We look for the biaxial strain in the (010) plane at which the mean nearest-neighbour distance of Al2GaInO6 (Cm) reaches 1.8328 Å, within 0.0010 Å, using LDA in SIESTA. Any run has to use one of -1.5, -0.75, 0, +0.75 and +1.5 %.

At -1.5 %, the first result is 1.8277 Å.

Next comes -0.75 %, chosen because stretching a crystal usually moves its atoms apart and the value so far is too low. This run gives 1.8331 Å. The target of 1.8328 Å is thus met within the tolerance after two runs.